At which strain along [0001] under uniaxial stress does the volume per atom of Si7PbC8 (P3m1) reach 11.10 Å³, within 0.01 Å³? Calculations with PBE in Quantum ESPRESSO answer this. Runs are possible only at the following settings: -3, -2, -1 and 0 %.

A first run at 0 % yields 11.37 Å³. The value so far is too high. Since stretching a crystal usually gives it more volume, the next run uses -1 %, which gives 11.28 Å³. A linear estimate through the last two results gives about -3.0 %. Nearest available is -3 %: 11.10 Å³. With 11.10 Å³, the run at -3 % meets the target after three runs.

The following table collects the runs in the sequence in which they were performed.

| strain (%) | volume per atom (Å³) |
|---|---|
| 0 | 11.37 |
| -1 | 11.28 |
| -3 | 11.10 |